I looked for a crystal with a minimum direct gap of 1.9 eV, within 0.2 eV, among 12 crystals with the rock-salt structure, working through them one at a time with PBE in PySCF. I should add that the structures used here had already been relaxed with r2SCAN. The mean atomic mass, which did not need calculating, is given for each candidate in the table below.

| candidate | mean atomic mass (u) |
|---|---|
| BaS | 84.70 |
| SrS | 59.84 |
| CaTe | 83.84 |
| PbS | 119.63 |
| BaTe | 132.47 |
| GeTe | 100.11 |
| MgO | 20.15 |
| LiBr | 43.42 |
| CaS | 36.07 |
| CaO | 28.04 |
| BaSe | 108.15 |
| PbTe | 167.40 |

The choice was guided by earlier results for crystals with the rock-salt structure, where those with a higher mean atomic mass mostly have a smaller minimum direct gap.

The search began with PbTe, at 0.8 eV. Being too low, the result pointed to a crystal with a lower mean atomic mass. That was BaTe, at 132.47 u, with a result of 2.0 eV. That matches 1.9 eV, so this crystal is the one the search was after.